The aim was to find the biaxial strain in the (0001) plane that brings the strain normal to the plane of GeTe (R3m) to 1.052 %, within 0.200 %. The calculations used PBE in CP2K 2026.2. No setting other than -2, -1, +1 and +2 % is accessible to the calculations.

A first calculation at +2 % yielded -1.949 %. So far the result is too low. It is known that a crystal that is stretched in a plane usually gets thinner across it. The search therefore moves to +1 %. There the value is -1.002 %. Drawing a straight line through the last two results gives about -1.2 % for the target. The closest setting available, -1 %, gave 1.079 %. This meets the tolerance. In total, the search required three runs.

The following table summarizes every run in the sequence in which it was carried out.

```
strain (%)	normal strain (%)
2	-1.949
1	-1.002
-1	1.079
```